**Crystals that contain sulfur: finding a crystal by its lattice thermal conductivity at 300 K**

We have 13 crystals that contain sulfur. We want one whose lattice thermal conductivity at 300 K is 20 W/(m K), give or take 1 W/(m K). Candidates are calculated one by one with r2SCAN in the unnamed plane-wave code.

The known values of mean atomic mass for the candidates are as follows.

```
candidate,mean atomic mass (u)
CdS (zinc blende),72.2
Mg3Zn3Se2S4 (P3m1),46.3
MgHg2S3 (Imm2),86.9
Cd2SeS (I-42d),84.0
Zn4SeS3 (Pmm2),54.6
ZnCd3S4 (P3m1),66.4
Mg2Zn3SeS4 (I-4m2),45.2
ZrHf3S8 (P2/m),73.6
MgCdSeS (Pmm2),61.9
Cd6SeS5 (P3m1),76.1
Zn2GaCuS4 (I-42m),49.0
Zn8SO7 (P3m1),41.7
PtSnS4 (Imma),73.7
```

For crystals that contain sulfur, earlier results link mean atomic mass and lattice thermal conductivity at 300 K. Where the mean atomic mass is higher, the lattice thermal conductivity at 300 K is mostly lower. That steers the search.

The first candidate is Mg3Zn3Se2S4. Its lattice thermal conductivity at 300 K comes out at 12 W/(m K). That is too low. So we pick a crystal with a lower mean atomic mass: Zn8SO7, whose mean atomic mass is 41.7 u. It gives 20 W/(m K). The search ends here. This crystal is the one.